The search covers 8 films that contain tellurium. The goal is an electron affinity of 2.948 eV within 0.060 eV, calculated for each candidate in turn with PBEsol+D3 in SIESTA 5.4.2. We start from known values. The next table gives the band gap of each candidate from earlier work.

```
candidate,crystal structure,film,band gap (eV)
Zn3Te2Se(11-20),P3m1,4.3 Å,2.674
HgCdTe2(100),Pmn2_1,4.6 Å,2.305
HgTe(10-10),wurtzite,8.0 Å,1.141
CdTe(11-20),wurtzite,4.6 Å,2.563
Hg5TeSe4(100),I-4m2,8.8 Å,0.758
ZnTe(10-10),–,"7 Å, Te at the surface",1.942
ZnHg2Te3(010),Imm2,20.6 Å,0.615
Zn2TeSe(10-10),–,"7 Å, Se at the surface",2.150
```

Earlier results for films that contain tellurium show that a larger band gap mostly goes with a smaller electron affinity. We use this to choose the next candidate.

The first candidate is HgTe(10-10), and its electron affinity comes out as 3.881 eV. The value is too high. Next is HgCdTe2(100), whose band gap of 2.305 eV is larger, and the result is 3.094 eV. A straight line through the two latest results reaches the target at a band gap of about 2.521 eV. The best match left is CdTe(11-20) (2.563 eV), and it yields 2.941 eV. That matches the target of 2.948 eV, and the search ends after three runs.